This search goes through 14 crystals that contain aluminium for a formation energy of -2.6962 eV/atom, within 0.1000 eV/atom. SevenNet-0 calculations in SevenNet treat one candidate at a time. The table lists the mean nearest-neighbour distance of each candidate, taken from earlier calculations.

<table>
<tr><th>candidate</th><th>mean nearest-neighbour distance (Å)</th></tr>
<tr><td>Ti3AlRu8 (R3m)</td><td>2.6589</td></tr>
<tr><td>AlInCu2O4 (P2/m)</td><td>1.9085</td></tr>
<tr><td>Al3GaIn2P5N (P31m)</td><td>2.2455</td></tr>
<tr><td>AlInB2N4 (P3m1)</td><td>1.6884</td></tr>
<tr><td>ScAlN2 (Imma)</td><td>2.1233</td></tr>
<tr><td>AlGa (CsCl type)</td><td>2.8382</td></tr>
<tr><td>Al4GeO8 (C2/m)</td><td>1.8119</td></tr>
<tr><td>Al2GaInN4 (P-42m)</td><td>1.9646</td></tr>
<tr><td>Al4CuPt (I422)</td><td>2.6033</td></tr>
<tr><td>ScAlO3 (R3m)</td><td>1.9259</td></tr>
<tr><td>Al2Cd3SiO8 (Cm)</td><td>1.9249</td></tr>
<tr><td>Li3Al2Bi2 (C2/m)</td><td>2.7872</td></tr>
<tr><td>Al3Cu2 (P-3m1)</td><td>2.4811</td></tr>
<tr><td>AlWN2 (P3m1)</td><td>1.9353</td></tr>
</table>

The choice is guided by earlier results for crystals that contain aluminium: where the mean nearest-neighbour distance is larger, the formation energy is mostly higher as well.

1. The first candidate is Al4CuPt, with a formation energy of -0.5227 eV/atom.
2. Too high. Next comes Al4GeO8, with a smaller mean nearest-neighbour distance of 1.8119 Å. Result: -2.7360 eV/atom.

This is the crystal that was looked for, so the search ends.